### The volume per atom of crystals of space group Im-3: picking a crystal that meets a target

Let us find, among 17 crystals of space group Im-3, one whose volume per atom is 18.01 Å³ within 0.60 Å³. We calculate the candidates one by one with PBE in VASP 6.6.1. The table below gives the mean atomic mass of each candidate, which is known beforehand.

| candidate | mean atomic mass (u) |
|---|---|
| Y12Ni6Pb | 85.59 |
| BaCo4P12 | 43.81 |
| KFe4Sb12 | 101.39 |
| SmNi4As12 | 75.54 |
| NdFe4As12 | 74.51 |
| DyNi4P12 | 45.23 |
| Y12Fe6Pb | 84.69 |
| BaMn4Sb12 | 106.95 |
| LuMn4P12 | 45.08 |
| LaFe4As12 | 74.20 |
| TbCo4P12 | 45.08 |
| CaV4Cu3O12 | 31.32 |
| V4Mn3PbO12 | 38.39 |
| NdV4Si12 | 40.30 |
| ErCo4As12 | 76.59 |
| DyFe4P12 | 44.56 |
| Y12InCo6 | 80.80 |

To choose the next candidate, we use a trend from earlier results for crystals of space group Im-3: where the mean atomic mass is higher, the volume per atom is mostly larger too.

1. Our first calculation is for DyNi4P12, and it gives a volume per atom of 14.51 Å³.
2. This is too low, so a crystal with a higher mean atomic mass is chosen next: LaFe4As12, with a mean atomic mass of 74.20 u. It gives 17.19 Å³.
3. The last two results define a straight line that meets the target at a mean atomic mass of around 83.06 u. The nearest remaining crystal is Y12Fe6Pb (84.69 u), which gives 24.57 Å³.
4. Drawing a straight line through the last two points, we expect the target near a mean atomic mass of 75.37 u. The closest candidate left is SmNi4As12, at 75.54 u. Its result is 18.08 Å³.

The result is close enough, so the search can stop here with this crystal.